We ask at which pressure the change in volume per atom of GeSb2Te4 (I-4m2) reaches -1.14 %, within 0.10 %, and answer this with calculations using r2SCAN in VASP 6.6.1. Only the settings 0.5, 1, 1.5 and 2 GPa enter the calculations, so the answer must come from among them.

The first run, at 1 GPa, gives -2.12 %.
The first value is too low, but the way up is not yet clear. A run at 0.5 GPa gives -1.09 %.
This is within the tolerance of the target value, so the search ends.
From an interpolation between the runs, exactly -1.14 % falls at about 0.524 GPa.